**Search for the biaxial strain in the (001) plane that gives WMo (Cmme) a target density**

At which biaxial strain in the (001) plane does the density of WMo (Cmme) come to 14.369 g/cm³, within 0.003 g/cm³? Calculations with SevenNet-0, run in SevenNet, are used to answer this. Only the settings -1.5, -0.75, 0, +0.75 and +1.5 % can be used for runs.

The first run is made at 0 %. Result: 14.402 g/cm³. So far the result is too high. It is known that stretching a crystal usually lowers its density. The next setting was therefore +0.75 %, which gave 14.377 g/cm³. The last step went the right way, but not far enough. Further on, +1.5 % gives 14.364 g/cm³. No available setting satisfies the tolerance. +0.75 % and +1.5 % are neighbours whose results enclose 14.369 g/cm³, but neither is close enough. +1.5 % is the closest, with 14.364 g/cm³. Linear interpolation between them gives about +1.21 %.